The aim is to find the strain along [110] under uniaxial stress at which BP (zinc blende) has a transverse strain of −0.12 %, to within 0.02 %. The runs use r2SCAN+D3(BJ)-ATM in the unnamed code. The settings available for the runs are -2, -1, +1 and +2 %, and no others.

We start at +2 % and get −0.22 %. So far the result is too low. We know that a crystal that is stretched in one direction usually shrinks across it, so the next run uses +1 %. It gives −0.11 %. The result matches the target within the tolerance, so we stop here. For exactly −0.12 %, interpolation between the runs suggests a setting of about +1.09 %.